The question here is the strain along [11-20] under uniaxial stress at which InSe (P6_3/mmc) attains a band gap of 0.817 eV, within 0.007 eV, and it is answered by calculations with r2SCAN+D4 in the unnamed plane-wave code. Runs could be performed at -1, -0.5, 0, +0.5 and +1 % and at no other settings.

At 0 %, the first run yields 0.883 eV. With the result too high and no direction yet known, a second run is made at −1 %, giving 0.950 eV. A straight line through the last two runs reaches the target at about +0.99 %. The nearest available setting is +1 %, which gives 0.813 eV. That result is within the tolerance, and no further runs were needed.